This search looks among 11 crystals that contain carbon for a shear modulus of 37 GPa within 6 GPa. Each candidate is calculated in turn with MACE-MPA-0 in MACE 0.3.16.

From earlier calculations, formation energy is already known for each candidate:

```
candidate           formation energy (eV/atom)
HfTa3C2 (P6_3/mmc)                      −0.478
HfTi2C3 (P-3m1)                         −0.881
CdNi3C (Pm-3m)                           0.033
TiCo6AgC2 (P4/mmm)                      −0.023
TiNb4C2N3 (P-6m2)                       −0.716
Si20Sn3C (P3m1)                          0.123
TaNbVC3 (P3m1)                          −0.505
HfTaNb2C4 (C2/m)                        −0.718
HfVCN (P4/mmm)                          −0.943
Ta6AlSiC4 (P-6m2)                       −0.588
Si11Ge2SnC2 (Cm)                         0.245
```

Guiding the choice is a rule from earlier results for crystals that contain carbon: as formation energy rises, shear modulus mostly falls.

A first calculation on CdNi3C yields 64 GPa. Too high. Next is Si11Ge2SnC2, whose formation energy of 0.245 eV/atom is higher, with a result of 34 GPa. This crystal is the one that was looked for, and the search ends here.